At which biaxial strain in the (001) plane does the mean nearest-neighbour distance of Mn3Al (I4/mmm) reach 2.5425 Å, within 0.0009 Å? This was determined with optB86b-vdW calculations in VASP 6.6.1. Runs are restricted to -2, -1, 0, +1 and +2 %.

Starting at +1 %, the calculation yields 2.5357 Å.
Because the value is too low and one point alone gives no direction, the next run is placed at −1 %. It yields 2.5452 Å.
Next, 0 % is chosen as the available setting nearest to −0.4 %, where a straight line through the last two results meets the target. It gives 2.5408 Å.
No available setting meets the target. Between the neighbouring settings −1 % and 0 % the results bracket 2.5425 Å, but both lie outside the tolerance. Linear interpolation gives about −0.4 % for the target, and the closest result is that of 0 %, at 2.5408 Å.